Calculations with PBE in the unnamed plane-wave code were used to find the biaxial strain in the (110) plane that brings the volume per atom of BaTiO3 (P4mm) to 12.885 Å³ within 0.050 Å³. Within this data set, the setting takes the values -2.4, -1.2, 0, +1.2 and +2.4 % only.

A first run was made at 0 %. It gives 13.349 Å³. The value obtained so far is too high, and stretching a crystal usually gives it more volume. The search therefore moved to -2.4 %, where the result is 12.873 Å³. This meets the target within the tolerance, so the search terminates.